Searching crystals that contain tantalum for a given effective electron mass

Which of 11 crystals that contain tantalum has an effective electron mass of 1.431 mₑ, within 0.040 mₑ? I calculate the effective electron mass with LDA in GPAW, one candidate at a time. All structures come from an earlier relaxation with PBE.

The following table lists the band gap for every candidate, as known from earlier calculations.

| candidate | structure | band gap (eV) |
|---|---|---|
| TaNbS5 | Cm | 0.5 |
| YTaO4 | C2/m | 3.6 |
| TaCu3SeS3 | R3m | 1.7 |
| Li2TaNbO6 | P4/m | 1.9 |
| TaNbO5 | P2/m | 2.5 |
| TaPbAsO6 | P312 | 1.3 |
| Na2TaNbO6 | P4/m | 1.8 |
| HfTa2ZnO8 | P2 | 3.4 |
| TaGaO4 | Cmc2_1 | 2.3 |
| Na2TaNbO6 | R3 | 2.6 |
| TaNbH2O6 | R3 | 2.4 |

For crystals that contain tantalum, earlier results suggest that the effective electron mass is mostly larger where the band gap is larger. I let this guide the search.

The first candidate is TaPbAsO6. Its effective electron mass comes out as 0.503 mₑ. The value falls short of the target, so I move to HfTa2ZnO8, whose band gap of 3.4 eV is larger. The calculation gives 1.407 mₑ. This crystal meets the requirement, so no further candidates need to be checked.